We want the biaxial strain in the (001) plane at which ZnS (zinc blende) has a mean nearest-neighbour distance of 2.3347 Å, to within 0.0006 Å. To find it we run Stillinger-Weber in LAMMPS at several settings. Runs are possible only at -3.6, -2.4, -1.2 and 0 %.

We start at 0 % and get 2.3409 Å. The value so far is too high. Since stretching a crystal usually moves its atoms apart, the next setting to try is -2.4 %, which gives 2.3302 Å. From the last two runs, a straight line predicts the target at roughly -1.4 %. The nearest setting on offer is -1.2 %. It yields 2.3347 Å. The result lies within the tolerance, and we stop the search at this point.